The task: find, among 15 crystals that contain sulfur, one with a band gap of 0.379 eV, to within 0.040 eV. Each candidate is calculated separately with PBE+D3(BJ) in PySCF 2.15.1.

The table below gives the mean atomic mass of all candidates. These values are known beforehand.

```
candidate   structure  mean atomic mass (u)
Bi3SbTe5S          Cm                141.88
GeS2         P4_2/nmc                 45.58
In2S3           P-3m1                 65.16
GeSnSe3S           Pm                 76.72
In6Te3Se2S         Cm                105.14
BiSb3S6           R3m                 76.66
In4SeS3          P3m1                 79.30
SnSeS            C2/m                 76.58
Bi3SbS6          R-3m                 94.11
Sn4Se5S3           Pm                 80.49
Sn2Se3S         P-3m1                 84.40
Sn4Se3S5         P3m1                 72.67
SnS2           P6_3mc                 60.94
GaInSeS           R3m                 73.89
Al4Se3S          P3m1                 47.11
```

For crystals that contain sulfur, a higher mean atomic mass mostly means a smaller band gap. We use this to choose the next candidate.

We start with Bi3SbTe5S. The result is 0.260 eV.

This is too low. So the next crystal should have a lower mean atomic mass. We take In6Te3Se2S, with mean atomic mass 105.14 u. It gives 0.000 eV.

In6Te3Se2S breaks the rule of thumb. Its result moved away from the target. Clearly mean atomic mass is not the only factor. We go on. Since the result is too low, we choose a crystal with a lower mean atomic mass. This is In4SeS3, at 79.30 u. Its result is 0.624 eV.

From a straight line through the two most recent points, a mean atomic mass of about 89.45 u is expected to meet the target. Among those left, Bi3SbS6 (94.11 u) is nearest, and its result is 0.370 eV.

This crystal meets the target of 0.379 eV. The search ends after four runs.